**Finding a target effective electron mass among crystals that contain tellurium**

The target is an effective electron mass of 0.109 mₑ, with a tolerance of 0.020 mₑ. The candidates are 9 crystals that contain tellurium. The effective electron mass comes from PW91 calculations in GPAW, one crystal at a time. Structures were relaxed beforehand with PBEsol. For each candidate, the band gap is known from earlier calculations. The values follow.

| candidate | band gap (eV) |
|---|---|
| Mg2Zn2TeSe3 (R3m) | 0.5 |
| Mg4TeSeS2 (Pm) | 1.7 |
| CaPb3Te4 (Pm-3m) | 0.9 |
| LiYTe2 (R-3m) | 0.8 |
| ZnCd2Te3 (Imm2) | 0.8 |
| Mg4TeS3 (P3m1) | 1.2 |
| PbTe2O6 (P2_1/c) | 1.7 |
| Ca3PbTe4 (Pm-3m) | 1.3 |
| Li4TeO5 (P-1) | 2.9 |

Earlier results for crystals that contain tellurium show that a larger band gap mostly goes with a larger effective electron mass. This guides the choice of candidates.

The search starts with CaPb3Te4. The result is 0.135 mₑ. The result is above the target. The next candidate should have a smaller band gap. LiYTe2, at 0.8 eV, gives 0.372 mₑ. The result for LiYTe2 moved away from the target, against the rule of thumb. The band gap is not all that counts. To bring the value down, we choose a smaller band gap. Mg2Zn2TeSe3 has 0.5 eV and gives 0.117 mₑ. This crystal is the match. The search took three runs.